Out of 10 crystals that contain sulfur, we look for one with a band gap of 2.8 eV, within 0.1 eV, and compute the band gap one candidate at a time with B3LYP in VASP. The geometry comes from another method: we relax each crystal structure with PBE+D3(BJ) before computing anything else. The mean atomic mass is known for each crystal, and we list it below:

| candidate | mean atomic mass (u) |
|---|---|
| ZrHf2TiS8 (P2/m) | 62.7 |
| Hf4Se3S5 (Cm) | 92.6 |
| PtSnSe2S2 (P3m1) | 89.3 |
| Mo2Se3S (P3m1) | 76.8 |
| Ge2SeS3 (Cm) | 53.4 |
| Ge2Se3S (Cm) | 69.0 |
| Zr2SeS3 (P3m1) | 59.6 |
| CuSbS2 (Pnma) | 62.4 |
| ZrHfSn3Se5S5 (P3m1) | 78.7 |
| In4Se3S (P3m1) | 91.0 |

Here the mean atomic mass helps us. For crystals that contain sulfur, earlier results show that a higher mean atomic mass mostly means a smaller band gap, so we pick candidates accordingly.

1. Our first calculation, for PtSnSe2S2, gives a band gap of 1.1 eV.
2. That lands too low. We choose Ge2SeS3, which has a lower mean atomic mass of 53.4 u, and get 2.8 eV.

Ge2SeS3 gives 2.8 eV, which meets the target of 2.8 eV after two runs.